Which of 10 crystals with the Heusler structure has a density of 9.8 g/cm³, within 0.4 g/cm³? Candidates were calculated one at a time with r2SCAN+rVV10 in VASP 6.6.1. For all candidates the mean atomic mass was known in advance:

```
candidate,mean atomic mass (u)
Li2AlAg,37.18
LiIn2Pt,107.92
TiNbSi2,49.24
LiAl2Pt,64.00
VAlOs2,114.60
LiIr2Sn,127.52
Li2AuPd,79.32
HfGaNi2,91.40
NbAlOs2,125.09
TaAlOs2,147.10
```

Previous results for crystals with the Heusler structure indicated that the density mostly rose with the mean atomic mass, those with a higher mean atomic mass having a higher density. The search followed this.

The first candidate was NbAlOs2, with a density of 13.9 g/cm³. Being too high, the result pointed to a lower mean atomic mass. HfGaNi2 (91.40 u) was calculated next and gave 11.3 g/cm³. By a straight line through the last two points, the target lay at a mean atomic mass of about 71.96 u. Among the remaining candidates Li2AuPd was nearest (79.32 u) and gave 9.8 g/cm³. That result was within the tolerance, and the search among the crystals ended with this one.